## Choosing a crystal with a set lattice parameter a from a group of crystals with the rock-salt structure

I wanted to find out which of 11 crystals with the rock-salt structure had a lattice parameter a of 5.24 Å, within 0.08 Å. The candidates were calculated one at a time with rev-vdW-DF2 in Quantum ESPRESSO 7.5.

Before the search began, the mean atomic mass of each candidate was known. It is given below.

```
candidate  mean atomic mass (u)
TaN                        97.5
GaTe                       98.7
PbSe                      143.1
HS                         16.5
NbC                        52.5
HfN                        96.2
SnTe                      123.2
SnO                        67.4
MgO                        20.2
ZrN                        52.6
GaSb                       95.7
```

Earlier results showed a trend for crystals with the rock-salt structure: those with a higher mean atomic mass mostly had a larger lattice parameter a. This guided which candidate was tried. For the first candidate, MgO, the lattice parameter a was 4.23 Å. This was too low, so a crystal with a higher mean atomic mass was chosen next: SnO, whose mean atomic mass was 67.4 u. It gave 5.09 Å. The value was too low. The next candidate therefore had a higher mean atomic mass: GaSb, with 95.7 u, which gave 5.77 Å. In total, three runs were made. Judging from the results and the rule used for the search, the mean atomic mass of the wanted crystal was expected to lie between 67.4 u and 95.7 u. None of the remaining candidates had a mean atomic mass in this range, so the search ended there. The closest value had been 5.09 Å, obtained for SnO.